Which of 13 crystals that contain iron has a maximum zone-centre phonon frequency without LO shift of 374.3 cm⁻¹, within 6.0 cm⁻¹? The maximum zone-centre phonon frequency without LO shift is calculated with PBEsol in VASP, one candidate at a time. The mean atomic mass of each candidate is already known:

```
candidate,structure,mean atomic mass (u)
BaCdFeH6,F-43m,34.6
Fe2Si,P-3m1,46.6
HfVFe2,Heusler,85.3
GaFe2Pt,F-43m,94.1
FeCo,CsCl type,57.4
Fe2SbTe,P-6m2,90.3
FeNi2Sb,Heusler,73.7
FeAsI,Pmn2_1,85.9
FeTeS,Pmn2_1,71.8
FePd3,Cu3Au type,93.8
Fe3Sb,Cu3Au type,72.3
MnFeNiPt,P4mm,91.1
FeCoNi2,P4mm,58.0
```

For crystals that contain iron, earlier results link a higher mean atomic mass to lower values of maximum zone-centre phonon frequency without LO shift in most cases, which guides the choice of candidate.

1. The first candidate is FeCoNi2, with a maximum zone-centre phonon frequency without LO shift of 287.0 cm⁻¹.
2. Too low. Moving to a lower mean atomic mass, the next candidate is FeCo (57.4 u), which yields 248.5 cm⁻¹.
3. FeCo does not follow the rule of thumb: its result is further from the target. Other factors besides the mean atomic mass play a part, and the search continues. As the last result is too low, we pick Fe2Si, whose mean atomic mass of 46.6 u is lower, and find 375.6 cm⁻¹.

This is the crystal that was looked for, and the search ends.